Formation energy across crystals of space group I4/m: a search for a target value

We search among 12 crystals of space group I4/m for one with a formation energy of −2.90 eV/atom within 0.10 eV/atom, computing one candidate at a time with PBEsol in the unnamed plane-wave code.

Before the search starts, we list the mean nearest-neighbour distance of each candidate from earlier calculations.

| candidate | mean nearest-neighbour distance (Å) |
|---|---|
| In2TeS4 | 2.521 |
| Sr2CdWO6 | 2.076 |
| TiMoPb2O6 | 2.124 |
| Sr2AgSbO6 | 2.113 |
| Sr2ZrTiO6 | 2.096 |
| Sr2TaGaO6 | 2.102 |
| Sr2HfRuO6 | 2.108 |
| Ba2ZrPbO6 | 2.228 |
| Nb5CN4 | 2.164 |
| Ta8Ni3Pt | 2.531 |
| Sr2ZrRuO6 | 2.108 |
| Sr2TiRuO6 | 2.083 |

The choice follows a trend seen in earlier results for crystals of space group I4/m. Those with a larger mean nearest-neighbour distance mostly also have a higher formation energy. We begin with Ta8Ni3Pt and find −0.29 eV/atom. To lower the result, we pick Sr2ZrTiO6, whose mean nearest-neighbour distance is smaller at 2.096 Å. The calculation gives −3.31 eV/atom. From a linear estimate through the last two points, the target lies at a mean nearest-neighbour distance of about 2.155 Å. Nb5CN4, at 2.164 Å, comes closest and returns −1.09 eV/atom. Too high. Next comes Sr2TaGaO6, with a smaller mean nearest-neighbour distance of 2.102 Å. We obtain −2.86 eV/atom. The value meets the target of −2.90 eV/atom within the tolerance, so this crystal is the one we want.